The aim is to find, among 12 crystals that contain gallium, a crystal with a band gap of 5.46 eV, to within 0.20 eV. Each candidate is calculated in turn with PBE0@PBE in GPAW 26.7.0. All calculations start from structures relaxed with PBE. Below, I list the known mean atomic mass of every candidate.

| candidate | structure | mean atomic mass (u) |
|---|---|---|
| Li2AlGaO4 | C2/m | 22 |
| Al2GaP3 | I-4m2 | 36 |
| Al2GaAsP2 | P3m1 | 43 |
| Ga2AsP | R3m | 61 |
| Ga3InN4 | Cm | 48 |
| AlGaSe3 | C2/m | 67 |
| Y3GaO6 | R3 | 43 |
| GaInO3 | R32 | 47 |
| GaP | wurtzite | 50 |
| AlGa3O6 | R3 | 33 |
| GaN | wurtzite | 42 |
| AlGa4As5 | Cm | 68 |

For crystals that contain gallium, earlier results show mean atomic mass and band gap mostly moving in opposite directions: a higher mean atomic mass usually means a smaller band gap. I pick candidates accordingly.

The first candidate is AlGaSe3, and its band gap comes out as 1.56 eV.

That is too low, so I turn to a crystal with a lower mean atomic mass: GaN, at 42 u. It gives 3.61 eV.

The result is below the target. Next is AlGa3O6, whose mean atomic mass is lower at 33 u. It gives 5.39 eV.

It matches the target of 5.46 eV, and I stop after three runs.